The aim is to find the share of S replaced by Se at which MoS2 (single layer) has a band gap of 1.46 eV to within 0.01 eV, using PW91 in SIESTA 5.4.2. The geometries used here come from an earlier relaxation with PBE. We can carry out calculations at 0, 16.7, 50, 83.3 and 100 %, and at no other settings.

Starting at 0 %, we obtain 1.62 eV.

Starting from an extreme setting gave a value above the target. That leaves only the settings on one side, and 50 % comes next, at 1.54 eV.

Linearly, the target should lie near 100 %. The closest setting available is 100 %, and it gives 1.46 eV.

Close enough to 1.46 eV, so the search is complete.

For reference, the table below gives every run in the order it was made.

```
share replaced (%)	band gap (eV)
0	1.62
50	1.54
100	1.46
```